## Searching crystals of space group R-3m that contain nitrogen for a target longitudinal speed of sound

Using SevenNet-0 in SevenNet, we calculated the longitudinal speed of sound for one candidate at a time in order to find which of 15 crystals of space group R-3m that contain nitrogen reaches 7.433 km/s within 0.100 km/s. The candidates and their known mean atomic masses are listed in the table below.

| candidate | mean atomic mass (u) |
|---|---|
| Sc3InN4 | 38 |
| Sc3In2N5 | 43 |
| Zr2Hf3N5 | 79 |
| TaNb4N5 | 62 |
| Zr2SN | 57 |
| Ni4N | 50 |
| ZrPbN2 | 82 |
| Ti4CrN5 | 31 |
| CrMoN2 | 44 |
| Hf3V2N5 | 71 |
| Zr2SeN | 69 |
| Y3InN4 | 55 |
| ZrTaCN | 75 |
| Si3Ge3N8 | 30 |
| TiMoN2 | 43 |

Among crystals of space group R-3m that contain nitrogen, earlier results show that a higher mean atomic mass generally goes with a lower longitudinal speed of sound. This trend guided the choice of candidates.

The initial candidate was Zr2Hf3N5, whose longitudinal speed of sound came out at 6.029 km/s. To raise the value, a candidate with a lower mean atomic mass was selected. TaNb4N5, with 62 u, gave 5.565 km/s. The calculation for TaNb4N5 moved the result in the wrong direction, showing that other factors besides the mean atomic mass play a part. The search went on. With the result below the target, the search moved to Sc3InN4, whose mean atomic mass is lower at 38 u, and obtained 7.388 km/s. As the value lies within the tolerance, this is the crystal sought, found after three runs.